The aim here is to find the biaxial strain in the (001) plane at which W3MoO12 (P4) has a minimum direct gap of 0.84 eV, give or take 0.03 eV, using calculations with TPSS in VASP. Each structure had first been relaxed with PBE, a separate method from that used for the calculations themselves. Any answer has to come from a short list, since runs are available at -1.5, -0.75, 0, +0.75 and +1.5 % and nowhere in between.

The first run, at +0.75 %, gives 0.20 eV. This is below the target, but one run alone cannot say in which direction to move. A second run at 0 % gives 0.42 eV. A straight line through the last two runs reaches the target at about -1.43 %. The nearest available setting is -1.5 %, which gives 0.83 eV. This falls within the tolerance of the target, and the search ends after three runs.

Below, the runs are listed one by one, in the same order as they were performed.

```
strain (%)  minimum direct gap (eV)
0.75                           0.20
0                              0.42
-1.5                           0.83
```